The thickness of a film with (100) faces at which Ca2PtO4 (Pbam) has a mean nearest-neighbour distance of 2.1180 Å (tolerance 0.0010 Å) is determined from a series of MACE-MPA-0+D3(BJ) calculations with MACE. Calculations are available only at 5.7, 8.6, 11.4 and 14.3 Å.

Run 1: 5.7 Å, result 2.0924 Å.

The value from the first run, taken at the outermost setting, was too low. This left one side of the range open, and 11.4 Å was tried next, with the result 2.1132 Å.

The target has not yet been reached in this direction. At 14.3 Å, further on, the value is 2.1178 Å.

The deviation from the target 2.1180 Å is within the tolerance, so the search stops here.